Target: a formation energy of −2.6705 eV/atom, within 0.1000 eV/atom. Candidates: 15 crystals that contain tantalum. Each is calculated with PBEsol in VASP 6.6.1, one at a time.

Earlier calculations give the mean nearest-neighbour distance for each candidate. These values are listed below.

| candidate | structure | mean nearest-neighbour distance (Å) |
|---|---|---|
| TiTaN2 | P4/mmm | 2.14 |
| TiTaNbN3 | Pmm2 | 2.18 |
| Ta3Cr5 | P4/mmm | 2.56 |
| TaB2 | P6/mmm | 2.00 |
| YTaO4 | P2_1 | 2.04 |
| K3Ta3B2O12 | P-62m | 1.84 |
| Ta2Nb3V2C7 | R3m | 2.17 |
| Ta3NbN4O4 | Cm | 1.94 |
| Ta2W3 | Fmmm | 2.73 |
| Li16Ta2As8O | R-3 | 2.39 |
| HfTaNbN3 | I4mm | 2.17 |
| Zr2HfTaMo2 | Imm2 | 2.81 |
| Ta2SiSnC4 | P3m1 | 2.03 |
| LaYTa2O8 | Cm | 1.99 |
| Ta3NbCr2C6 | Pmm2 | 2.14 |

Earlier data on crystals that contain tantalum show a trend. A larger mean nearest-neighbour distance mostly comes with a higher formation energy. HfTaNbN3 is calculated first. The formation energy is −1.4401 eV/atom. The value is above the target, so we pick a smaller mean nearest-neighbour distance. K3Ta3B2O12 has 1.84 Å and gives −2.7178 eV/atom. This meets the target of −2.6705 eV/atom. The search ends here.